LuNiSb (half-Heusler): which pressure gives a maximum zone-centre phonon frequency without LO shift of 222 cm⁻¹, to within 1 cm⁻¹? Calculations with PBEsol in VASP should answer this. The available settings are 0, 2, 4 and 8 GPa. No runs are possible between or beyond them.

Began at 0 GPa and got 196 cm⁻¹. A value below the target at the end of the range leaves only one direction open. The run with 2 GPa comes next and gives 203 cm⁻¹. A straight line through the last two runs reaches the target at about 7.4 GPa. Nearest available setting is 8 GPa, which gives 222 cm⁻¹. This is close enough to 222 cm⁻¹, so the search ends here, after three runs.